This search goes through 13 crystals of space group C2/m to find a transverse speed of sound of 2.05 km/s, within 0.10 km/s. We calculate the transverse speed of sound with PET-OMat-S in UPET for one crystal at a time. Earlier calculations provide the following values of the mean nearest-neighbour distance for the candidates.

```
candidate,mean nearest-neighbour distance (Å)
CrMo3N2,2.038
Mg3Sn2PbSe6,2.846
Hf5NbN6,2.234
In2NiCu,2.629
Si3Pb2,2.503
AlGaInTe3,2.922
ZrHf2Sn3N8,2.137
Zr5TiN6,2.245
Co2NiPt,2.519
SnPb5Se3S3,3.007
CaScGa8,2.627
Sr2MnTeO6,2.095
HfTi5W2C8,2.173
```

Earlier results for crystals of space group C2/m guide the search. In these crystals, the transverse speed of sound is mostly lower when the mean nearest-neighbour distance is larger.

For HfTi5W2C8, the first candidate, the calculated transverse speed of sound is 4.60 km/s.

The result lies above the target. We therefore turn to SnPb5Se3S3, whose mean nearest-neighbour distance of 3.007 Å is larger, and obtain 1.83 km/s.

A linear estimate gives a mean nearest-neighbour distance of about 2.941 Å. AlGaInTe3 comes nearest among the remaining candidates, with 2.922 Å, and its result is 1.89 km/s.

The last two points, on a straight line, place the target near a mean nearest-neighbour distance of 2.695 Å. We choose In2NiCu, whose mean nearest-neighbour distance of 2.629 Å comes closest, and obtain 2.12 km/s.

This crystal is therefore the one the search looks for.